On the effective hole mass of crystals of four elements and the choice of a crystal with a set value

Among 11 crystals of four elements, a crystal with an effective hole mass of 0.83 mₑ, within 0.04 mₑ, was sought by calculating the effective hole mass of one candidate after another with LDA in SIESTA 5.4.2. Values of the minimum direct gap from earlier calculations are available for all candidates and are given in the table.

<table>
<tr><th>candidate</th><th>structure</th><th>minimum direct gap (eV)</th></tr>
<tr><td>MgZnCd2S4</td><td>Pm</td><td>1.8</td></tr>
<tr><td>Al2InB3N6</td><td>P3m1</td><td>0.8</td></tr>
<tr><td>BaSrZr2O6</td><td>Amm2</td><td>3.4</td></tr>
<tr><td>Al2CuAsTe2</td><td>I-4m2</td><td>0.9</td></tr>
<tr><td>AlGaInAs3</td><td>P3m1</td><td>0.3</td></tr>
<tr><td>Sc2Al3In3N8</td><td>Cmm2</td><td>1.9</td></tr>
<tr><td>HfTiPb2O6</td><td>P4/mmm</td><td>1.6</td></tr>
<tr><td>Ba2ZrHfO6</td><td>Fm-3m</td><td>3.3</td></tr>
<tr><td>KMgBO3</td><td>P6_3/mmc</td><td>4.2</td></tr>
<tr><td>GaInSeS</td><td>Cm</td><td>1.3</td></tr>
<tr><td>ZnCdHgS3</td><td>P3m1</td><td>0.6</td></tr>
</table>

Among crystals of four elements, a larger minimum direct gap has in earlier results mostly gone with a larger effective hole mass, which served as a guide in choosing the next candidate.

Starting with MgZnCd2S4, the calculation gives an effective hole mass of 0.45 mₑ.

The result lies below the target, and the search moves to a larger minimum direct gap. For Ba2ZrHfO6 (3.3 eV) the calculation yields 1.16 mₑ.

The value being too high, the search turns to Sc2Al3In3N8, which has a smaller minimum direct gap (1.9 eV). Its calculated value is 0.85 mₑ.

Its result meets the target of 0.83 mₑ within the tolerance, which identifies it as the crystal sought.